### Selecting from point defects in crystals that contain nitrogen by substitution energy

From a set of 13 point defects in crystals that contain nitrogen, a crystal with a substitution energy of 4.50 eV, within 0.30 eV, is to be found. For this, r2SCAN calculations in VASP 6.6.1 are carried out on one candidate after another. Earlier calculations provide the change in volume per atom for every candidate. These values are given in the following table.

| candidate | crystal structure | defect | change in volume (%) |
|---|---|---|---|
| HfGe5N8 | I-4 | Al-doped, cell of 28 atoms | 0.2 |
| Li3BN2 | P4_2/mnm | Ge-doped, cell of 24 atoms | 7.4 |
| GaAl3N4 | Cm | Cd-doped, cell of 32 atoms | 2.4 |
| Zr5TiN6 | Pmmm | Nb-doped, cell of 24 atoms | -1.1 |
| ScInN2 | P2/m | O-doped, cell of 24 atoms | 0.4 |
| ScN | zinc blende | Al-doped, cell of 32 atoms | -2.0 |
| Ti8CN3 | P-4m2 | S-doped, cell of 24 atoms | 4.5 |
| Si3N4 | P6_3/m | Al-doped, cell of 28 atoms | 1.6 |
| HfWCN | P3m1 | F-doped, cell of 36 atoms | 0.8 |
| YGa2InN4 | I-4 | Pb-doped, cell of 32 atoms | 0.6 |
| BN | wurtzite | S-doped, cell of 36 atoms | 4.4 |
| Sc5AlN6 | C2/m | In-doped, cell of 24 atoms | 0.9 |
| Ga3PN2 | P3m1 | Ge-doped, cell of 36 atoms | 0.7 |

Earlier results for point defects in crystals that contain nitrogen show that those with a larger change in volume per atom mostly have a higher substitution energy. This guides the choice of candidates.

1. The first crystal taken up is O-doped ScInN2, and its substitution energy is found to be -1.91 eV.
2. Since the value falls short of the target, the next candidate should have a larger change in volume per atom. The calculation for S-doped BN, whose change in volume per atom is 4.4 %, gives 8.92 eV.
3. On a linear estimate from the last two results, the target corresponds to a change in volume per atom of about 2.8 %. The nearest remaining candidate is Cd-doped GaAl3N4, with 2.4 %. It gives 4.29 eV.

This crystal is therefore the one sought, and the search ends here.